Calculations with r2SCAN in VASP were made for one candidate after another, to find among 16 crystals that contain cadmium one with a minimum direct gap of 1.837 eV within 0.090 eV. Earlier calculations had already given the formation energy of every candidate. These values were as follows.

| candidate | structure | formation energy (eV/atom) |
|---|---|---|
| ZnCdSi4O10 | Amm2 | −2.4190 |
| Cd2P3I | C2/c | −0.3624 |
| Sc3AlCd2O8 | R-3m | −3.0137 |
| ZnCd4Te5 | R3m | −0.5501 |
| CdTe | P3_121 | −0.4664 |
| AlCdPS | R3m | −0.7807 |
| Zn3Cd3Te5S | P3m1 | −0.5724 |
| MgZnCd2O4 | Pm | −1.7288 |
| Zn2CdHgTe4 | Cm | −0.4496 |
| Sc2Cd3SnO8 | Cm | −2.2029 |
| ZnCd3Se4 | P2_1 | −0.7687 |
| CdTiO3 | Pnma | −2.5511 |
| InCdS2Br | C2/m | −0.8594 |
| MgZnCd3Te5 | Cm | −0.6560 |
| MgZn4CdO6 | Cm | −1.7584 |
| Cd6Se5S | Cm | −0.7562 |

Among crystals that contain cadmium, a higher formation energy had mostly gone with a smaller minimum direct gap in earlier results, and the candidates were chosen accordingly.

The first candidate was MgZnCd3Te5, with a minimum direct gap of 1.546 eV.

This was too low, so a crystal with a lower formation energy came next: InCdS2Br, with −0.8594 eV/atom. It gave 1.888 eV.

With this result, the crystal that had been sought was found after two runs.